**Screening films that contain indium by ionisation energy**

Which of 9 films that contain indium has an ionisation energy of 5.2 eV, within 0.1 eV? I calculate the ionisation energy with LDA in CP2K 2026.2, one candidate at a time.

For each candidate, the band gap is available from earlier calculations:

<table>
<tr><th>candidate</th><th>crystal structure</th><th>film</th><th>band gap (eV)</th></tr>
<tr><td>AlIn2P3(010)</td><td>Cc</td><td>10.5 Å</td><td>1.4</td></tr>
<tr><td>AlIn3As4(010)</td><td>Cm</td><td>4.2 Å</td><td>1.6</td></tr>
<tr><td>InBi(110)</td><td>zinc blende</td><td>9.5 Å</td><td>0.3</td></tr>
<tr><td>In3As2P(100)</td><td>C2</td><td>18.9 Å</td><td>0.5</td></tr>
<tr><td>GaInSb2(11-20)</td><td>P3m1</td><td>4.5 Å</td><td>1.2</td></tr>
<tr><td>Al4Ga3In2N9(010)</td><td>–</td><td>14 Å, In at the surface</td><td>0.4</td></tr>
<tr><td>Al5Ga3In2N10(11-20)</td><td>–</td><td>8 Å, In at the surface</td><td>1.4</td></tr>
<tr><td>AlInAs2(11-20)</td><td>P3m1</td><td>8.3 Å</td><td>1.5</td></tr>
<tr><td>Al2In2BAs5(010)</td><td>Cm</td><td>4.0 Å</td><td>1.6</td></tr>
</table>

Among films that contain indium, those with a larger band gap have mostly shown a higher ionisation energy in earlier results. I relied on this when selecting candidates. Starting with InBi(110), I obtain an ionisation energy of 4.4 eV. The result is too low. I move to a larger band gap and try AlInAs2(11-20) (1.5 eV), which gives 5.4 eV. To bring the value down, I pick AlIn2P3(010), with a smaller band gap (1.4 eV), and get 5.5 eV. Contrary to the rule of thumb, AlIn2P3(010) took the value further from the target. The band gap clearly does not decide everything, and I go on. Since the value is above the target, I choose GaInSb2(11-20), whose band gap is smaller at 1.2 eV. Its result is 5.2 eV. This is the crystal I was looking for.